For LaYMgO4 (I4mm), we look for the pressure that gives a density of 6.097 g/cm³, accepting a deviation of 0.010 g/cm³. The runs are done with VASP at the r2SCAN level. Keep in mind that calculations are possible at 0, 2, 4 and 6 GPa and at no other settings.

The starting point is 0 GPa, with a result of 5.884 g/cm³. Known from physics: pressure raises the density. With the current value too low, the search moves to 2 GPa and obtains 5.959 g/cm³. From a linear estimate through the two most recent runs, the target should lie at about 5.7 GPa. The next run is at 6 GPa, the nearest available setting, and gives 6.100 g/cm³. This lies within the tolerance around the target of 6.097 g/cm³, so the search ends after three runs.